### Finding a crystal with a chosen volume per atom among crystals that contain hafnium

Which of 16 crystals that contain hafnium has a volume per atom of 13.41 Å³, within 0.30 Å³? We calculate the volume per atom for one candidate at a time, using PBEsol in VASP. The table below gives the mean atomic mass of each candidate, which is known in advance.

```
candidate	structure	mean atomic mass (u)
Hf4NbC3N2	Imm2	87
HfTiTaNbN4	P2	70
ZrHfTi4N6	C2	45
HfSiO4	P2_1/c	45
Zr4HfV2N7	Cm	53
HfSiGe2O8	Pmmm	40
Hf3VC4	Pm-3m	79
SrHfCu10	P6/mmm	75
ZrHfMoSi6	P2	59
HfNbSn2O6	Fm-3m	60
HfSnTe2S2	Imma	103
Hf2TiC2N	P3m1	74
Zr5HfN6O3	Cm	51
HfCd2SnO6	Cm	62
HfTi2Nb2C2N3	Imm2	53
HfPdGe	P4/nmm	119
```

Among crystals that contain hafnium, a higher mean atomic mass has mostly gone with a larger volume per atom in earlier results. This helps us decide which candidate to try.

We start the search with ZrHfTi4N6 and obtain 10.14 Å³. We are below the target, so the next crystal should have a higher mean atomic mass. HfCd2SnO6 fits, with 62 u, and gives 13.54 Å³. That value is near enough to the target, and we stop here with this crystal.